### Adjusting biaxial strain in the (11-20) plane to reach a target in-plane stress in InCuO2 (P6_3/mmc)

Target for this search: an in-plane stress of -1.7 GPa for InCuO2 (P6_3/mmc), within 0.4 GPa, set by choosing the biaxial strain in the (11-20) plane. The runs are done with PBE in VASP. At present, the calculations can be carried out at -1.6, -0.8, +0.8 and +1.6 % only.

A first run at +0.8 % comes out at 1.9 GPa. So far the result is too high. It is known that more stretching needs more tensile stress. Following this, the search moves to -1.6 % and obtains -4.1 GPa. Following a linear estimate from the last two results, the target lies near -0.64 %, so the next run is at -0.8 %. It gives -2.0 GPa. This lies within the tolerance, so the search ends here.